Finding the biaxial strain in the (001) plane that gives Cu2AgPd (P4/mmm) a target mean nearest-neighbour distance

The aim of this search is to find the biaxial strain in the (001) plane at which the mean nearest-neighbour distance of Cu2AgPd (P4/mmm) reaches 2.6744 Å, within 0.0010 Å. The question is answered with EAM calculations in LAMMPS. It should be kept in mind that the runs are restricted to the settings -1.5, -0.75, 0, +0.75 and +1.5 %.

Starting at +0.75 %, the calculation returns 2.6783 Å. The result so far is too high, but with only one point the direction of change is not yet known. A second run at -0.75 % gives 2.6912 Å. A straight line through the last two results reaches the target at about +1.20 %. The nearest available setting is +1.5 %, which gives 2.6722 Å. The target of 2.6744 Å lies between the results for +0.75 % and +1.5 %, which are neighbouring settings, yet neither result falls within the tolerance. The closest is +1.5 %, with 2.6722 Å. A straight line between the two results reaches the target at about +1.23 %.

The following table gathers the runs described above and gives them in the order in which they were done.

```
strain (%),mean nearest-neighbour distance (Å)
0.75,2.6783
-0.75,2.6912
1.5,2.6722
```